**InSb (zinc blende): adjusting share of In replaced by Al to reach a set density**

The question was at which share of In replaced by Al the density of InSb (zinc blende) reaches 4.6 g/cm³, within 0.1 g/cm³. We answered it with MS2 calculations in VASP. Only the settings 0, 25, 50, 75 and 100 % were available for the runs.

We started at 25 %, which gave 5.4 g/cm³. Because the value was too high and one run gave no direction, we made a second run at 75 %. It came out at 4.6 g/cm³. That result met the target of 4.6 g/cm³, and no further runs were made.